This search goes through 11 crystals that contain titanium looking for a shear modulus of 62 GPa, within 3 GPa. We run PET-OMat-S in UPET on one candidate at a time.

From previous calculations we know the formation energy for every candidate. Here they are:

```json
[
  {"candidate": "HfTi6C7 (R-3m)", "formation energy (eV/atom)": -0.8641},
  {"candidate": "Ti2CuAg (P4mm)", "formation energy (eV/atom)": -0.0873},
  {"candidate": "TiNi2PtSi8 (Cmmm)", "formation energy (eV/atom)": -0.2843},
  {"candidate": "Hf2TiVN4 (I4/mmm)", "formation energy (eV/atom)": -1.5762},
  {"candidate": "Ti4AlCoN2 (P-6m2)", "formation energy (eV/atom)": -1.0863},
  {"candidate": "ZrTi2N3 (Immm)", "formation energy (eV/atom)": -1.7467},
  {"candidate": "TiCoRuW (P4mm)", "formation energy (eV/atom)": -0.1829},
  {"candidate": "Zr2TiMoSi8 (P2)", "formation energy (eV/atom)": -0.5111},
  {"candidate": "Ti5C2N3 (P-6m2)", "formation energy (eV/atom)": -0.9478},
  {"candidate": "TiVSi2 (Pmmm)", "formation energy (eV/atom)": -0.4149},
  {"candidate": "ZrTiGe2 (Pmn2_1)", "formation energy (eV/atom)": -0.6853}
]
```

In earlier results for crystals that contain titanium, those with a higher formation energy have tended to show a lower shear modulus, and we use that to choose the next candidate.

First up is Ti4AlCoN2, with a shear modulus of 86 GPa.

To bring the value down to the target, we chose a crystal with a higher formation energy, namely ZrTiGe2 at -0.6853 eV/atom. The result is 62 GPa.

The target of 62 GPa is met by ZrTiGe2, at 62 GPa, and we stop there after two runs.